For P (R-3m), the density depends on the biaxial strain in the (0001) plane. The search seeks a density of 3.447 g/cm³, within 0.006 g/cm³. The calculations use VASP with r2SCAN+D3(BJ). The possible settings are -3, -2, -1 and 0 %. Values between them were not calculated.

A first calculation at 0 % yields 3.330 g/cm³. The last result was too low. In general, stretching a crystal usually lowers its density. This led to -1 % as the next setting, with a result of 3.376 g/cm³. By a linear estimate, the target lies at about -2.5 %. The run is made at -3 %, the nearest possible setting. It yields 3.448 g/cm³. The value is within the tolerance of the target, so the search stopped.

The following table summarizes the runs. Their order is the order in which they were made.

| strain (%) | density (g/cm³) |
|---|---|
| 0 | 3.330 |
| -1 | 3.376 |
| -3 | 3.448 |